Search among 10 crystals that contain boron for one with a formation energy of −0.552 eV/atom, with a tolerance of 0.030 eV/atom. The formation energy of each candidate is calculated in turn, with LDA in CP2K 2026.2. Mean nearest-neighbour distances for each candidate, from earlier calculations:

\begin{tabular}{lrr}
\hline
candidate & structure & mean nearest-neighbour distance (Å) \\
\hline
BP & Fmm2 & 1.8335 \\
In2BSb2P & I-4m2 & 2.4410 \\
MoB & WC type & 2.2447 \\
Ga3BSb3N & Cm & 2.1166 \\
CoB & Pnma & 1.9348 \\
CrB & Pnma & 1.9298 \\
BN & NiAs type & 1.7397 \\
AlB7N8 & Imm2 & 1.4659 \\
In3BN4 & P-43m & 1.8198 \\
Ni6BC2 & P-62m & 1.9680 \\
\hline
\end{tabular}

Within crystals that contain boron, earlier results mostly pair a larger mean nearest-neighbour distance with a higher formation energy. The selection follows this. Starting with MoB, the result is 0.025 eV/atom. The result lies above the target, so the search moves to a smaller mean nearest-neighbour distance. CrB, at 1.9298 Å, gives −0.561 eV/atom. Found it. This crystal meets the tolerance after two runs.